### Tuning the lattice parameter a of PtMoS4 (P2/m) through the pressure

For PtMoS4 (P2/m), the lattice parameter a is to be brought to 5.19 Å, within 0.01 Å, by varying the pressure. Calculations with rev-vdW-DF2 in VASP supply the values. Calculations are available only at 0, 0.5, 1 and 2 GPa.

At 2 GPa, the starting point, the result is 5.07 Å. The current result is too low, and pressure usually shortens the lattice parameters. This points to 1 GPa as the next setting. The run there gives 5.15 Å. A linear estimate from the last two results puts the target near 0.50 GPa. The closest setting available, 0.5 GPa, gives 5.19 Å. The search ends here, after three runs. The result is within the tolerance.

The table gives every run in order of execution.

| pressure (GPa) | a (Å) |
|---|---|
| 2 | 5.07 |
| 1 | 5.15 |
| 0.5 | 5.19 |